At what biaxial strain in the (0001) plane does the volume per atom of Ga3B3AsN5 (P3m1) reach 9.92 Å³, to within 0.02 Å³? Calculations with r2SCAN+rVV10 in VASP answer the question. Any answer has to come from a short list, since runs are available at -0.75, 0, +0.75 and +1.5 % and nowhere in between.

The first run, at 0 %, gives 10.05 Å³. Because stretching a crystal usually gives it more volume, a value that is too high points towards −0.75 %. Running that setting yields 9.91 Å³.

That is within the tolerance, so the search stops here. Exactly 9.92 Å³ would come at roughly −0.696 %, to judge by interpolating between the runs.